Among 10 crystals of four elements, we look for one whose density is 8.4 g/cm³, give or take 0.2 g/cm³, using MACE-MPA-0 in MACE to calculate one candidate after another.

What is known in advance is the mean atomic mass of each candidate, given in the following table.

| candidate | mean atomic mass (u) |
|---|---|
| RbLaSn2O6 (I-42m) | 56 |
| GaSiGeO6 (P2) | 30 |
| TiTeH2O6 (R-3) | 27 |
| Hf2Ti2NbN5 (Imm2) | 62 |
| CoPd2RuSi8 (P4mm) | 50 |
| CaGa2Si2O8 (P-3c1) | 28 |
| SrLuGaO4 (I4mm) | 57 |
| Sc2SnPbO6 (P4/mmm) | 51 |
| Zr2TiNbSi8 (Pmm2) | 46 |
| MnFeNi3Pd3 (P2/m) | 76 |

The search is guided by earlier results for crystals of four elements, in which a higher mean atomic mass usually came with a higher density.

First up is TiTeH2O6, which gives 5.1 g/cm³. Since the result is too low, the search turns to Hf2Ti2NbN5, whose mean atomic mass is higher at 62 u. Its result is 9.5 g/cm³. A straight line through the last two results puts the target at a mean atomic mass of about 53 u. Of the crystals left, Sc2SnPbO6 comes nearest, at 51 u, and gives 5.7 g/cm³. A linear estimate from the last two results points to a mean atomic mass near 59 u. The closest remaining candidate is SrLuGaO4, with 57 u, and its result is 7.5 g/cm³. With a target of 8.4 g/cm³, the search comes up empty. Judging by the results and the rule that shaped the search, a suitable crystal would need a mean atomic mass between 57 u and 62 u. Among the candidates not yet tried, none lies in that band. The nearest result remains that of SrLuGaO4, at 7.5 g/cm³.